At which strain along [001] under uniaxial stress does the mean nearest-neighbour distance of ZrHfCN (P2/m) reach 2.274 Å, within 0.001 Å? We answer this with PBEsol calculations in GPAW 26.7.0. Only the settings -1.5, -1, -0.5 and 0 % are available, so the search is limited to these values.

First setting: 0 %. Result: 2.289 Å. Our value is too high, and stretching a crystal usually moves its atoms apart. The search therefore moves to -1 %, where we get 2.279 Å. Following a straight line through the two latest results, the target should lie near -1.50 %. The run at -1.5 %, the nearest setting, gives 2.274 Å. That is within the tolerance, and the search ends after three runs.